## Searching crystals of space group Pmm2 for a target degree of spin polarisation near the Fermi level

Using WC in FLEUR, we calculate the degree of spin polarisation near the Fermi level of 9 crystals of space group Pmm2 one by one until one reaches 65.06 %, within 2.00 %. All structures were first relaxed with PBE. Only then were the listed properties calculated, with a different method. The following table gives the known mean atomic mass of every candidate.

\begin{tabular}{lr}
\hline
candidate & mean atomic mass (u) \\
\hline
Co5Cu3 & 61 \\
Fe2Ni2PdPt3 & 115 \\
ScHf2V & 113 \\
Co5Ru3 & 75 \\
Fe2Ni2PdIr3 & 114 \\
MnCoNiPd & 70 \\
Fe3Co5 & 58 \\
CoNiCu2 & 61 \\
Fe2Co3Ni2Pd & 64 \\
\hline
\end{tabular}

To choose among the candidates, we use what earlier results for crystals of space group Pmm2 show: a higher mean atomic mass mostly comes with a lower degree of spin polarisation near the Fermi level.

For MnCoNiPd, the first candidate, the calculated degree of spin polarisation near the Fermi level is 51.24 %. The value is too low. A lower mean atomic mass should help, so Fe3Co5 (58 u) is next. Its result is 65.34 %. This crystal meets the target of 65.06 %, and the search stops after two runs.